**Finding the pressure that gives S (R-3) a wanted minimum direct gap**

For S (R-3), we look for the pressure that brings the minimum direct gap to 3.19 eV, within 0.04 eV. Each setting is calculated with HSE06+D3, using VASP 6.6.1. Only the following settings can be run: 0, 2, 4 and 8 GPa.

A first calculation at 0 GPa gives 3.51 eV.

First run: extreme setting, value too high. Only the settings on one side remain, so 2 GPa comes next. Result: 3.17 eV.

The result falls within the tolerance. No further runs are needed.

If the runs are interpolated, the value 3.19 eV is reached at roughly 1.88 GPa.